# Tuning the density of Pt3Sn (Cu3Au type) by pressure

At which pressure does the density of Pt3Sn (Cu3Au type) come to 17.768 g/cm³, within 0.030 g/cm³? We answer this with calculations using PBE in CP2K 2026.2. Runs are possible only at 0, 2, 4 and 6 GPa, and the search therefore stays within this set.

At 0 GPa, the first calculation yields 17.264 g/cm³. So far the value is too low. We know that pressure raises the density. The next run therefore uses 4 GPa and returns 17.605 g/cm³. A straight line through the two latest runs points to about 5.9 GPa. The closest available setting, 6 GPa, returns 17.764 g/cm³. The result meets the target of 17.768 g/cm³ within the tolerance, so the search stops here.

All runs from this protocol appear below, in the order we carry them out.

| pressure (GPa) | density (g/cm³) |
|---|---|
| 0 | 17.264 |
| 4 | 17.605 |
| 6 | 17.764 |